# Among crystals of three elements: which crystal has the density we need

Here we search 10 crystals of three elements for a density of 4.2 g/cm³. The tolerance is 0.4 g/cm³. We calculate one candidate after the other with MACE-MPA-0 in MACE. We do not need to calculate the mean atomic mass. It is known for all candidates:

```
candidate  structure  mean atomic mass (u)
Co3Pt3Mo2       Pmmm                   119
CoIrRu          P3m1                   117
Ta3NbSe10       P4mm                   102
TbInAs         P-6m2                   116
CrMo3N4        P-6m2                    49
CaTi2O4         Cmcm                    29
Nb2BO           R-3m                    53
NbBiO4         P-4m2                    61
CrCoO3           R32                    32
Cs2AuF4       I4/mmm                    77
```

Earlier results for crystals of three elements link the two properties: a higher mean atomic mass mostly comes with a higher density. This holds for crystals of three elements, and we use it to guide the choice.

Our first calculation is for NbBiO4. It gives 8.0 g/cm³. The result is too high. We move to a lower mean atomic mass and take CaTi2O4 (29 u). It gives 4.3 g/cm³. The search is over after two runs: this crystal is the one we were looking for.